The aim is to find the strain along [1-100] under uniaxial stress for which Co3Si (P6_3/mmc) has a volume per atom of 9.99 Å³, to within 0.01 Å³. Calculations with r2SCAN, carried out in the unnamed code, serve this purpose. For this purpose, computations are limited to the values -3, -1.5, 0, +1.5 and +3 %.

An initial calculation at +3 % yields 10.28 Å³. It is known that stretching a crystal usually gives it more volume. As the value at this stage is too high, the search proceeds to +1.5 %, which gives 10.20 Å³.

Drawing a straight line through the two most recent runs gives an estimate of about -2.4 %. Of the available settings, -3 % lies nearest, and the run there gives 9.99 Å³. The target is thereby reached within the tolerance, and the search closes after three runs.